Let's find the biaxial strain in the (0001) plane at which the volume per atom of ZrHf3Se5S3 (P3m1) hits 24.5 Å³, within 0.1 Å³. We use VASP with PBE+D3(BJ) for each run. The list of possible settings is short: 0, +1.2, +2.4 and +3.6 %. Nothing outside that list can be run.

The first run is at 0 %, and it gives 23.2 Å³. The value so far is too low. We know that stretching a crystal usually gives it more volume, so the next setting should be on the side this points to. That is +1.2 %, and it gives 23.7 Å³. From the last two runs, a linear estimate says about +3.1 %. We go to +3.6 %, as close as we can get, and the result is 24.5 Å³. This is close enough to 24.5 Å³, and we can stop after three runs.